**Using biaxial strain in the (0001) plane to adjust the in-plane stress of NaTi2BiO6 (R3)**

The question is this. At which biaxial strain in the (0001) plane does the in-plane stress of NaTi2BiO6 (R3) reach −8.8 GPa, within 0.8 GPa? We answer it with calculations using PBEsol in Quantum ESPRESSO. Not every setting can be computed. The runs are limited to -2.4, -1.2, +1.2 and +2.4 %.

The search begins at −1.2 %, and this run gives −4.1 GPa.

Here the result is too high. Since more stretching needs more tensile stress, we can tell where to look rather than guess. The next run uses −2.4 %, and it yields −8.4 GPa. That value is near enough to the target, so we stop after two runs.